The question addressed here is which share of Na replaced by Li gives Na2O (antifluorite) a lattice parameter a of 5.366 Å, with a tolerance of 0.050 Å. The answer is obtained from PBEsol calculations in Quantum ESPRESSO. Calculations are available only at the following settings: 0, 25, 50, 87.5 and 100 %.

At 87.5 %, the starting point, the calculation returns 4.739 Å. As the value is too low and its dependence on the setting is not yet known, the next run is made at 50 %, with the result 5.167 Å. Fitting a straight line to the two most recent runs gives an estimate of about 33 %. The nearest setting that can be used is 25 %, where the result is 5.371 Å. As this lies within the tolerance, the search terminates here.